### A search among crystals of four elements for a prescribed formation energy

Objective: one of 14 crystals of four elements with a formation energy of -2.780 eV/atom, to within 0.080 eV/atom. Method: PBE in SIESTA, one candidate per run.

Known values of mean atomic mass for all candidates are as follows.

```
candidate    structure  mean atomic mass (u)
LiMgAlF6         P-31c                 19.14
Ba2NaRuO6        Fm-3m                 49.47
Ba3CdP2O        P4/mmm                 86.05
NaNbSO2         P4/mmm                 35.99
InTlPb2I6         Amm2                149.50
CaFeSO            Cmcm                 36.00
LuCoNiO4           R3m                 50.94
CaMg2P2O8          R3m                 21.43
NaCa2Nb3O10     P4/mmm                 33.87
CdCuSnO3          Pmm2                 57.11
Al2Cd4CuIr         R3m                 94.92
ZrTiNb2O8        I-42m                 37.74
Ca2ZrSnO6        Fm-3m                 38.61
Sr2ZrSnO6         Pmm2                 48.12
```

Candidates are ordered using a trend found earlier for crystals of four elements, in which a higher mean atomic mass mostly goes with a higher formation energy.

The first candidate, LuCoNiO4, gives a formation energy of -1.730 eV/atom.

The next candidate, LiMgAlF6, has a lower mean atomic mass of 19.14 u, chosen because the last result was too high. Its result is -3.599 eV/atom.

Linear estimate: mean atomic mass of about 33.07 u. Among the remaining candidates, NaCa2Nb3O10 (33.87 u) is nearest and yields -2.787 eV/atom.

This crystal meets the criterion. The search ends after three runs.